Which of 11 crystals of space group P2/m has a Young's modulus of 296 GPa, within 7 GPa? The Young's modulus is calculated with r2SCAN in the unnamed code, one candidate at a time.

From earlier calculations, the candidates have the following values of volume per atom:

```
candidate	volume per atom (Å³)
SiGeSn2O8	10.260
Sc5InN6	11.590
NbWMo2	16.206
HfVMo2	16.265
FeRuSe4	17.470
FeRuTe4	22.207
FeRuS4	14.491
TaNbMo2	16.672
NbMo3	16.140
NaScZn4As4	19.500
Si3Ge	20.734
```

Earlier results for crystals of space group P2/m show that those with a larger volume per atom mostly have a lower Young's modulus. This guides the choice among the candidates.

1. The first candidate is HfVMo2, with a Young's modulus of 155 GPa.
2. To raise the result, a crystal with a smaller volume per atom is taken: SiGeSn2O8 (10.260 Å³). Its result is 326 GPa.
3. The last two results, joined by a straight line, call for a volume per atom near 11.314 Å³. Among those left, Sc5InN6 (11.590 Å³) is closest. It gives 361 GPa.
4. This goes against the rule of thumb: the value for Sc5InN6 lies further from the target. Other factors besides the volume per atom play a part. To lower the result, a crystal with a larger volume per atom is taken: NbMo3 (16.140 Å³). Its result is 280 GPa.
5. A straight line through the last two results puts the target at a volume per atom of about 15.241 Å³. Of the crystals left, FeRuS4 comes nearest (14.491 Å³) and gives 294 GPa.

Its result meets the target of 296 GPa within the tolerance, and the search among the crystals ends.